# MgSiO3 (R-3): density as a function of biaxial strain in the (0001) plane

The question addressed was at what biaxial strain in the (0001) plane the density of MgSiO3 (R-3) would be 3.797 g/cm³, with a tolerance of 0.009 g/cm³. It was answered by a series of PET-OMat-S calculations in UPET. Runs were possible only at the following settings: -3, -2, -1 and 0 %.

The search began at 0 %, where the result was 3.676 g/cm³. The current value was too low, and because stretching a crystal usually lowers its density, the search turned to the side this implied. At −1 % the result was 3.735 g/cm³. From a linear estimate based on the last two runs, the target was expected at about −2.1 %. The next run, at −2 %, gave 3.795 g/cm³. The value was within the tolerance, so the search concluded after three runs.